**Adjusting the strain along [100] under uniaxial stress to obtain a target uniaxial stress for In2Ag9Au (Cmmm)**

Calculations with PBEsol in GPAW 26.7.0 were used to establish the strain along [100] under uniaxial stress at which In2Ag9Au (Cmmm) attained a uniaxial stress of -1.04 GPa, with a tolerance of 0.20 GPa. The grid of settings comprised -1.6, -0.8, +0.8 and +1.6 % only.

A first calculation was made at +1.6 % and gave 1.55 GPa. The run so far had given a value that was too high. The next setting, +0.8 %, was taken on the side indicated because more stretching needs more tensile stress. It yielded 0.91 GPa. According to a linear estimate based on the last two runs, the target lay at about -1.64 %. The next run was therefore made at -1.6 %, giving -2.33 GPa. The straight line through the previous two runs crossed the target at about -0.64 %. At -0.8 %, the setting nearest to this, the value was -1.11 GPa. The result met the target of -1.04 GPa within the tolerance, so no further runs were made.